This report tracks a search among 10 crystals that contain boron for an effective hole mass of 0.26 mₑ within 0.04 mₑ, using WC in SIESTA, one candidate per run.

Known minimum direct gap of the candidates, from earlier calculations:

```
candidate  structure  minimum direct gap (eV)
BN          wurtzite                      8.3
Ba2CaB2O6       R-3m                      4.4
Al2GaB3N6       P3m1                      3.7
BAs         wurtzite                      2.2
B2SbAs            Cm                      0.7
Ba2ZnB2O6       R-3m                      3.7
B5Sb4As          R3m                      0.9
LuBSe3          R-3c                      1.9
Ba2MgB2O6       R-3m                      4.8
BP          wurtzite                      2.7
```

The choice is guided by earlier results for crystals that contain boron: there, a larger minimum direct gap mostly means a larger effective hole mass. Run 1, Ba2MgB2O6: 1.20 mₑ. Since the value is too high, we pick B2SbAs, whose minimum direct gap is smaller at 0.7 eV. The result is 0.28 mₑ. This crystal fits the target within tolerance, so the search stops here.